Question: at which strain along [0001] under uniaxial stress does the mean nearest-neighbour distance of Si3Ge2Sn (P3m1) reach 2.4465 Å, within 0.0010 Å? I answer it with PBE calculations in GPAW. My calculations are restricted to -1, -0.5, 0, +0.5 and +1 %, so the answer has to come from those runs.

I start at +1 %, which gives 2.4652 Å. The value so far is too high. Since stretching a crystal usually moves its atoms apart, I moved to +0.5 %, which gives 2.4608 Å. A straight line through the last two runs reaches the target at about -1.13 %. The nearest available setting is -1 %, which gives 2.4459 Å. The result matches the target of 2.4465 Å closely enough, so I end the search.